Here we have 15 crystals that contain zirconium. We want one whose maximum zone-centre phonon frequency without LO shift is 172.8 cm⁻¹, give or take 20.0 cm⁻¹. The runs use PET-MAD-S 1.6 in UPET, one candidate at a time. Each candidate's mean atomic mass is known in advance. It is listed below.

```
candidate          mean atomic mass (u)
Zr4Hf4C3N5 (Cm)                   74.06
ZrAlAg (Imma)                     75.36
ZrHfN2 (P4/mmm)                   74.43
Zr2ZnPd (Heusler)                 88.56
ZrHfTi2N4 (Cm)                    52.68
ZrTaB2 (R-3m)                     73.45
Zr3Hf2TiN6 (Cm)                   63.55
Zr4Te3SeS4 (R3m)                  79.58
Zr3C2 (P6_3/mmc)                  59.54
ZrPN3 (Amm2)                      32.84
Zr2Ti3 (Cm)                       65.21
ZrTiPt2Si4 (Pm)                   80.20
ZrHf4CN4 (R3m)                    87.32
Zr6CN5 (P-3m1)                    52.45
ZrHfCN (P4/mmm)                   73.93
```

For crystals that contain zirconium, earlier results link mean atomic mass and maximum zone-centre phonon frequency without LO shift. Where the mean atomic mass is higher, the maximum zone-centre phonon frequency without LO shift is mostly lower. This helps us pick candidates.

The first candidate is ZrHfCN. Its maximum zone-centre phonon frequency without LO shift comes out as 497.5 cm⁻¹. Too high. We need a higher mean atomic mass, so we take Zr2ZnPd (88.56 u). It gives 179.6 cm⁻¹. With this crystal the search is complete.